To find which of 15 crystals that contain silver reaches a maximum zone-centre phonon frequency without LO shift of 1196.65 cm⁻¹ within 40.00 cm⁻¹, candidates are calculated in turn with SevenNet-l3i5+D3(BJ) in SevenNet 0.13.0. For each candidate, the mean nearest-neighbour distance has been computed before. The following table lists these values.

| candidate | structure | mean nearest-neighbour distance (Å) |
|---|---|---|
| InAgH4O4 | P2/m | 1.24 |
| LaAgSeO | P3m1 | 2.46 |
| ZnAg2SnS4 | I-42m | 2.40 |
| CuAgCl2 | P3m1 | 2.35 |
| CuAgBr2 | P3m1 | 2.49 |
| Cr2CuAgO4 | C2/m | 1.96 |
| NaAgHI | P4mm | 2.58 |
| LiNbAgSbO6 | R3 | 2.02 |
| Li3AgH4 | R-3m | 2.03 |
| AgBiO2 | P4mm | 2.28 |
| YAgI2F2 | R3m | 2.52 |
| Li3AgBr4 | R-3m | 2.73 |
| AgSO3F | C2/m | 1.63 |
| Na3Ag2Cl5 | C2/m | 2.77 |
| AgSbO2 | P4mm | 2.15 |

The search is guided by a trend seen in earlier results for crystals that contain silver, where a larger mean nearest-neighbour distance mostly comes with a lower maximum zone-centre phonon frequency without LO shift.

1. Starting with ZnAg2SnS4, we obtain 324.20 cm⁻¹.
2. As the result falls short of the target, we turn to a crystal with a smaller mean nearest-neighbour distance, namely LiNbAgSbO6 (2.02 Å), which yields 811.76 cm⁻¹.
3. A straight line through the last two results puts the target at a mean nearest-neighbour distance of about 1.72 Å. Of the crystals left, AgSO3F comes nearest (1.63 Å), and it gives 1197.44 cm⁻¹.

That value is close enough to the target of 1196.65 cm⁻¹, so this crystal is the one sought.